The question here is which biaxial strain in the (001) plane brings the mean nearest-neighbour distance of Si2Ge (Cm) to 2.376 Å within 0.001 Å. It is answered with Tersoff calculations in LAMMPS 22 Jul 2025. At settings other than -0.75, 0, +0.75 and +1.5 %, no runs could be done.

At 0 %, the first calculation gives 2.369 Å.

Up to this point the value was too low. It is known that stretching a crystal usually moves its atoms apart, so the search moved to +1.5 % and obtained 2.382 Å.

A linear estimate based on the last two runs points to about +0.81 %. We therefore run at +0.75 %, the closest available setting, and obtain 2.376 Å.

With 2.376 Å at +0.75 %, the target is met after three runs.